At which strain along [001] under uniaxial stress does the uniaxial stress of HfO2 (P4_2/nmc) reach -8.453 GPa, within 0.700 GPa? We answer this with calculations using MACE-MPA-0+D3(BJ) in MACE. Runs are available at -2.4, -1.2, +1.2 and +2.4 % and at no other settings.

The first run, at +1.2 %, gives 3.235 GPa.
Our current value is too high. Because more stretching needs more tensile stress, the next run uses -1.2 %, and the result is -3.773 GPa.
Drawing a straight line through the last two results, we expect the target near -2.8 %. We run at -2.4 %, the closest setting we can use, and get -8.047 GPa.
This result is close enough to the target, so the search stops after three runs.